**Finding a wanted band gap among crystals that contain tellurium**

The task is to identify, from 11 crystals that contain tellurium, a crystal whose band gap equals 0.312 eV within 0.030 eV. I proceed candidate by candidate, calculating the band gap with PBE+D3(BJ) in ABINIT 10.8.3.

The table below gives the mean atomic mass of every candidate, which was known before the search began.

| candidate | structure | mean atomic mass (u) |
|---|---|---|
| In4TeSe2S | R3m | 97 |
| GaTlTeSe | P-6m2 | 120 |
| Bi2Sb4Te5Se | P3m1 | 135 |
| Hg3TeS2 | C2 | 132 |
| GaInTeS | R3m | 86 |
| AlGa3Te2SeS | P3m1 | 75 |
| ZnTe | wurtzite | 96 |
| Ga4TeSe2S | R3m | 75 |
| Ce2TeI2 | R-3m | 132 |
| GaInTeSe | P-6m2 | 98 |
| Sb2Te3 | R-3m | 125 |

Earlier results for crystals that contain tellurium show that those with a higher mean atomic mass mostly have a smaller band gap. I use this to guide the choice of the next candidate.

A first calculation, for Ce2TeI2, gives 0.000 eV.

Since the value falls short of the target, the next candidate should have a lower mean atomic mass. I chose Sb2Te3 (125 u) and obtained 0.000 eV.

Too low. The next choice is therefore In4TeSe2S, with a lower mean atomic mass of 97 u. Its result is 0.249 eV.

From the last two results, a linear estimate gives a mean atomic mass of about 90 u for the target. The candidate left with the closest mean atomic mass is GaInTeS (86 u), and it gives 0.314 eV.

With this, I have found the crystal sought. The search took four runs.